Matching a required density of CaIn2Si2 (P4mm) through the biaxial strain in the (001) plane

For CaIn2Si2 (P4mm), the biaxial strain in the (001) plane was varied to bring the density to 3.886 g/cm³, within 0.008 g/cm³. Each run was an r2SCAN calculation in VASP 6.6.1. We were able to run the calculations at -1, 0, +1 and +2 % and at no other settings.

The search began at +2 %, with a result of 3.780 g/cm³. At this point the value was too low. From physics, stretching a crystal usually lowers its density. Following this, 0 % was run next and gave 3.885 g/cm³. This met the target of 3.886 g/cm³ within the tolerance, so the search was complete.